### Tuning the maximum zone-centre phonon frequency without LO shift of BaSnO3 (cubic perovskite) by biaxial strain in the (110) plane

I want the biaxial strain in the (110) plane at which the maximum zone-centre phonon frequency without LO shift of BaSnO3 (cubic perovskite) reaches 650 cm⁻¹, within 6 cm⁻¹. I calculate it with PET-OMAD-S in UPET 0.3.1. I can only run the calculation at -2.4, -1.2, 0, +1.2 and +2.4 %.

The first run, at +2.4 %, gives 588 cm⁻¹.

I started at one end of the available settings and the value was too low. Every remaining setting lies on one side. With +1.2 % the value is 597 cm⁻¹.

Right way, too small a step. I try -1.2 %, which gives 654 cm⁻¹.

This is close enough to 650 cm⁻¹. The search ends after three runs.

If interpolated between runs, 650 cm⁻¹ falls at about -1.03 %.